Among 12 crystals that contain antimony, the question is which has a maximum zone-centre phonon frequency without LO shift of 182 cm⁻¹, within 20 cm⁻¹. To answer it, candidates are calculated in turn with PET-MAD-S 1.6 in UPET.

The table below lists the mean nearest-neighbour distance of each candidate, taken from earlier calculations.

```
candidate	structure	mean nearest-neighbour distance (Å)
GaIn4Sb2P3	R3m	2.583
Sc2Ga3Sb5	Imm2	2.699
Li2PdSb	F-43m	2.745
AlGa2Sb2N	I-4m2	2.370
InSbS2O2	Cmmm	2.195
Al5Sb2As3	Imm2	2.506
Al3GaSb4	Amm2	2.672
Ga4SbAsP2	Cm	2.409
Sn3Sb4	P6_3/m	2.863
In2SbP	P4/mmm	2.907
Al4GaSb5	I-4	2.673
GaIn5SbN5	P3m1	2.157
```

Within crystals that contain antimony, the maximum zone-centre phonon frequency without LO shift has mostly been lower where the mean nearest-neighbour distance is larger, according to earlier results. This rule, limited to crystals that contain antimony, steers the choice of candidates.

We begin with InSbS2O2. Its maximum zone-centre phonon frequency without LO shift comes out as 628 cm⁻¹. Since the result lies above the target, we turn to a crystal with a larger mean nearest-neighbour distance. This is In2SbP, at 2.907 Å, and it gives 181 cm⁻¹. That is within the tolerance of the target, and this crystal is the one we wanted.